**Choice of the strain along [010] under uniaxial stress for a prescribed minimum direct gap of Ge8Se7S (Cm)**

Calculations with LDA (GPAW) are used to find the strain along [010] under uniaxial stress that brings the minimum direct gap of Ge8Se7S (Cm) to 0.770 eV, within 0.006 eV. Geometries were taken from a preceding rev-vdW-DF2 relaxation. Calculations are available only at the following settings: -2.25, -1.5, -0.75 and 0 %.

An initial run at 0 % gives 0.851 eV.

With the first result, obtained at the end of the range, exceeding the target, the remaining candidates all lie on one side. −1.5 % follows and yields 0.768 eV.

This agrees with the target within the tolerance. The search ends after two runs.

Interpolating between the calculated points, 0.770 eV is reached at about −1.464 %.